### A search among crystals of two elements for a given band gap

The study searches 15 crystals of two elements for one with a band gap of 2.15 eV, within 0.30 eV. We compute the band gap for one candidate after another, using B3LYP in the unnamed plane-wave code. For every candidate, we know the mean atomic mass in advance, as the table shows.

```
candidate     structure  mean atomic mass (u)
K2Te       antifluorite                 68.60
InN            wurtzite                 64.41
YN          zinc blende                 51.46
GaN         zinc blende                 41.87
K2O        antifluorite                 31.40
K2S        antifluorite                 36.75
TlI           CsCl type                165.64
TaO              P6/mmm                 98.47
TeO2         P2_12_12_1                 53.20
Li2Se      antifluorite                 30.95
BeO            wurtzite                 12.51
Be2C       antifluorite                 10.01
NiF2             rutile                 32.23
AlSb        zinc blende                 74.37
SrF2           fluorite                 41.87
```

Earlier results for crystals of two elements show that those with a higher mean atomic mass mostly have a smaller band gap. This guides the choice of candidates.

The first candidate is K2O, and its band gap comes out as 3.40 eV. The result exceeds the target. We therefore pick YN, whose mean atomic mass is higher at 51.46 u, and obtain 3.80 eV. The rule of thumb fails for YN, whose result moves away from the target, showing that the mean atomic mass does not settle everything. The search proceeds. Since the value lies above the target, we choose a higher mean atomic mass and calculate K2Te (68.60 u), which gives 3.22 eV. From a linear estimate, the target lies at a mean atomic mass of about 100.22 u. Among the candidates left, TaO is closest with 98.47 u, giving 0.00 eV. A linear estimate from the last two results suggests a mean atomic mass of about 78.53 u. Among those left, AlSb is closest with 74.37 u. Its result is 2.35 eV. With this result the search finds its crystal and stops after five runs.